### Density of WMo3N4 (P-3m1) as a function of strain along [0001] under uniaxial stress

Target: a density of 11.01 g/cm³ within 0.01 g/cm³ for WMo3N4 (P-3m1). Variable: strain along [0001] under uniaxial stress. Calculations: PET-MAD-S 1.6, UPET 0.3.1. Runs can be made only at -2.25, -1.5, -0.75 and 0 %.

At −0.75 %, the first run gives 10.98 g/cm³. The value so far is too low. Since stretching a crystal usually lowers its density, the next setting is −2.25 %, on the side this indicates. It gives 11.05 g/cm³. The linear estimate is about −1.39 %, and the nearest setting available is −1.5 %. It gives 11.01 g/cm³. This is within the tolerance, and the search ends.